The biaxial strain in the (110) plane is sought at which SiO2 (P4_12_12) has a band gap of 7.54 eV, within 0.01 eV, using calculations with HSE06 in VASP. The crystal structures had been relaxed beforehand with LDA. Runs could be performed at 0, +1, +2 and +3 % and at no other settings.

The initial run at 0 % yields 7.63 eV.

The first run, at the extreme end of the available settings, gives a value above the target, so only the settings on one side remain. The next is +2 %, which gives 7.53 eV.

The search thus ends after two runs, the target of 7.54 eV being met within the tolerance.